For Nb4Se3S (P-6m2), the task is to find the pressure at which the mean nearest-neighbour distance equals 2.50 Å to within 0.01 Å. The runs below are r2SCAN calculations done in the unnamed plane-wave code. Calculations are available at 0, 5, 10 and 15 GPa and at no other settings.

A first calculation at 0 GPa yields 2.55 Å. To correct a value that is too high, we use the fact that pressure usually brings the atoms closer together. This leads to 10 GPa, and the run gives 2.52 Å. A straight line through the last two runs reaches the target at about 16.7 GPa. The nearest available setting is 15 GPa, which gives 2.50 Å. Since this is close enough to 2.50 Å, the search is complete.

The following table shows each of the runs described above, in chronological order.

| pressure (GPa) | mean nearest-neighbour distance (Å) |
|---|---|
| 0 | 2.55 |
| 10 | 2.52 |
| 15 | 2.50 |